The task here is to find the number of layers at which SnO (P4/nmm) has an electron affinity of 3.800 eV, allowing 0.050 eV either way. The calculations use PBE+D3(BJ) in VASP. For this question, I am limited to 1, 2, 3 and 4 layers.

The first run, at 1 layer, gives 2.367 eV.

Since I began at an extreme setting and the value was too low, every remaining candidate lies on one side of it. I therefore move to 3 layers and obtain 3.788 eV.

With this I have reached 3.800 eV within the tolerance, after two runs in all.